# The band gap of crystals that contain antimony: selecting a candidate with a desired value

The search covers 15 crystals that contain antimony, of which one with a band gap of 2.437 eV, to within 0.090 eV, is required. Each candidate is calculated individually with LDA in Elk 10.4.9. Prior to these calculations, all structures were relaxed with PBE. For each candidate, the mean atomic mass is already available and is listed below.

| candidate | mean atomic mass (u) |
|---|---|
| Ga2SbAs (P3m1) | 84.0 |
| GaInSbAs (R3m) | 95.3 |
| ScPdSb (half-Heusler) | 91.0 |
| Na2NbSbO6 (Fm-3m) | 35.7 |
| Ca3SbAs (Pmm2) | 63.4 |
| GaAlSb2 (P-4m2) | 85.1 |
| RuSb2 (Pnnm) | 114.9 |
| TaFeSb (half-Heusler) | 119.5 |
| CaMn2Sb2 (P-3m1) | 78.7 |
| KNaNbSbO6 (F-43m) | 37.3 |
| LiAgSnSb2 (P-4m2) | 95.4 |
| Al4Sb3P (P-43m) | 63.0 |
| AlGa2SbAs2 (P3m1) | 73.0 |
| Al4SbAs3 (P-43m) | 56.8 |
| Al3Sb2P (I-4m2) | 59.2 |

Earlier results for crystals that contain antimony show that those with a higher mean atomic mass mostly have a smaller band gap, and this guides the choice of candidates.

AlGa2SbAs2 is calculated first and gives 0.000 eV. This result is too low, so a crystal with a lower mean atomic mass is taken next: KNaNbSbO6, with a mean atomic mass of 37.3 u. It gives 2.170 eV. Being too low, this value points to a crystal with a lower mean atomic mass. Na2NbSbO6, with 35.7 u, is calculated next and gives 2.420 eV. This identifies the crystal sought, and the search concludes after three runs.